The biaxial strain in the (10-10) plane required for PtRu9 (P-6m2) to have a mean nearest-neighbour distance of 2.6264 Å, within a tolerance of 0.0010 Å, is found through a series of r2SCAN calculations in the unnamed plane-wave code. Runs can be carried out at -1.5, -1, -0.5 and 0 %, and at no other setting.

The search begins at -1 %, where the result is 2.6089 Å. Physical reasoning fixes the next step. The present value is too low, and stretching a crystal usually moves its atoms apart, so the search continues with -0.5 %, giving 2.6179 Å.

By a linear estimate through the last two points, the target lies at about -0.03 %. The next run therefore uses 0 % and gives 2.6268 Å. With the result inside the tolerance, the search is complete after three runs.